**Strain along [110] under uniaxial stress as a control on the volume per atom of SrHfO3 (cubic perovskite)**

For SrHfO3 (cubic perovskite), the question is which strain along [110] under uniaxial stress yields a volume per atom of 14.119 Å³ within 0.010 Å³. Calculations with PBE, carried out in VASP, provide the answer. No settings other than -1.6, -0.8, 0, +0.8 and +1.6 % were considered in the runs.

The search opens with a run at 0 %, which gives 14.177 Å³. The current value is too high, and the physics offers a clear guide here: stretching a crystal usually gives it more volume. Following this, the search turns to -1.6 %, where the value is 14.072 Å³.

A linear estimate from the last two results places the target near -0.88 %. We therefore run at -0.8 %, the closest available setting, and obtain 14.124 Å³. The value falls within the tolerance, and the search stops here, having used three runs.

All runs mentioned in this section appear in the table below, listed chronologically.

```
strain (%)  volume per atom (Å³)
0                         14.177
-1.6                      14.072
-0.8                      14.124
```